## Selecting among crystals that contain silicon by band gap

Calculations with r2SCAN+D3(BJ) in the unnamed code determine the band gap of 14 crystals that contain silicon, one at a time, until one comes to 1.43 eV, within 0.20 eV.

Earlier calculations give the mean nearest-neighbour distance for every candidate, as listed below.

| candidate | structure | mean nearest-neighbour distance (Å) |
|---|---|---|
| HfTiV2Si8 | Cm | 2.469 |
| Zr2SiGe | Pmn2_1 | 2.632 |
| Ga2SiGeO7 | Cm | 1.709 |
| In2CdSiO6 | P-6m2 | 1.929 |
| SiSn3O8 | C2/m | 1.893 |
| Ba2TiSiO6 | Fm-3m | 2.048 |
| MoSi2 | P6_222 | 2.543 |
| Ca2SiGeN4 | I-4 | 1.929 |
| W2MoSi6 | C222 | 2.546 |
| SiC | NiAs type | 2.016 |
| Sc2ZnSiO6 | I4/m | 1.847 |
| SiTeS | Ima2 | 2.266 |
| SiC | C2/m | 1.754 |
| HfSiO4 | I4_1/amd | 1.702 |

Among crystals that contain silicon, a larger mean nearest-neighbour distance has mostly gone with a smaller band gap in earlier results. The search uses this to pick the next candidate.

The search starts with Ca2SiGeN4, which gives 4.39 eV.

With the value too high, the next candidate is HfTiV2Si8, with a larger mean nearest-neighbour distance (2.469 Å). It yields 0.00 eV.

By a straight line through the two latest results, the target lies near a mean nearest-neighbour distance of 2.293 Å. The nearest remaining candidate is SiTeS, with 2.266 Å, which gives 1.31 eV.

This crystal meets the target of 1.43 eV, so the search stops here.